Among 10 crystals that contain magnesium, we want one whose Debye temperature is 603.65 K, within 20.00 K. The Debye temperature is calculated for each candidate in turn, with PET-OMat-S in UPET 0.3.1. For reference, the known values of mean atomic mass are:

| candidate | mean atomic mass (u) |
|---|---|
| MgCd3HgS5 (R3m) | 72.24 |
| Mg4ZnTe3S2 (R3m) | 60.95 |
| Mg3Zn3Cd2Te8 (Cmm2) | 94.67 |
| MgCd3 (P-6m2) | 90.38 |
| MgMnC2O6 (R-3) | 19.93 |
| Mg4OsN4 (P-43m) | 38.16 |
| SrMgGe (P-6m2) | 61.52 |
| Mg3Cu3Sb4 (P-43m) | 75.06 |
| RbNdMgHg (F-43m) | 113.65 |
| Mg4TeSeS2 (P3m1) | 45.99 |

Among crystals that contain magnesium, those with a higher mean atomic mass mostly have a lower Debye temperature, judging by earlier results. That shapes which candidate we try.

Our first run is on MgCd3HgS5, which gives 219.95 K.

Below target, so on to Mg4OsN4, where the mean atomic mass is lower (38.16 u). It gives 516.63 K.

Linear estimate from the last two results: a mean atomic mass of about 28.16 u. Among the candidates left, MgMnC2O6 is closest (19.93 u) and gives 614.35 K.

This is the crystal we were looking for, so the search stops after three runs.